Using r2SCAN in GPAW 26.7.0, we look for a crystal with an electron affinity of 1.8 eV, within 0.1 eV, among 12 films that contain carbon. The candidates are calculated one by one.

We start from the band gap of each candidate, which earlier calculations provide. The values are collected below.

```
candidate         crystal structure             film  band gap (eV)
CdSiTeC(11-20)                  R3m            3.9 Å          1.623
K2PtC2(11-20)                 P-3m1            5.1 Å          0.910
Si2Ge2SnC(11-20)               P3m1            7.6 Å          0.156
CaC2(001)                    I4/mmm           12.7 Å          1.993
WMoSi2C4(11-20)                P3m1            4.6 Å          0.286
HfC(0001)                  P6_3/mmc            7.0 Å          0.993
SrC2(110)                    I4/mmm            5.8 Å          2.350
SnC(110)                zinc blende  9.0 Å, H-capped          2.068
GeSiC2(100)                   P-4m2  4.7 Å, H-capped          3.103
Si2GeC(110)                   I-42d            3.5 Å          0.879
TiSiC2(11-20)                  P3m1            9.7 Å          1.149
NaCNO(11-20)                    R3m            6.9 Å          5.206
```

For films that contain carbon, a larger band gap mostly goes with a smaller electron affinity, according to earlier results. This helps us decide which candidate to try.

Starting with SrC2(110), we get an electron affinity of 2.5 eV.

We need a lower result, which points to a larger band gap. GeSiC2(100), with 3.103 eV, gives 2.0 eV.

The result is above the target. We therefore pick a crystal with a larger band gap, NaCNO(11-20) (5.206 eV), and get 1.3 eV.

The search ends here without a hit. The rule that guided it, combined with what we computed, points to a band gap somewhere from 3.103 eV to 5.206 eV. There is no untried candidate in that interval, so we stop. For the record, the closest result was the one for GeSiC2(100), at 2.0 eV.